## Reaching a target density in Zn2SiO4 (I-42d) by varying the biaxial strain in the (001) plane

We want the biaxial strain in the (001) plane at which Zn2SiO4 (I-42d) has a density of 4.701 g/cm³. A deviation of up to 0.005 g/cm³ is acceptable. The calculations use rigid-ion Morse in LAMMPS. Only the settings -1.5, -0.75, 0, +0.75 and +1.5 % are open to us.

We begin at +1.5 %. The result is 4.621 g/cm³. At this point the value is too low. A known fact helps here: stretching a crystal usually lowers its density. It points the search toward +0.75 %. The value for +0.75 % is 4.644 g/cm³. The value moved toward the target but did not reach it. We continue to -0.75 %, which gives 4.690 g/cm³. We moved in the right direction, but too little. The next setting, -1.5 %, goes further. The result is 4.715 g/cm³. Consider the neighbours -1.5 % and -0.75 %. One result lies below 4.701 g/cm³, the other above. Both lie outside the tolerance. The closer of the two is -0.75 %, at 4.690 g/cm³. Drawing a straight line between them gives about -1.08 % for the target.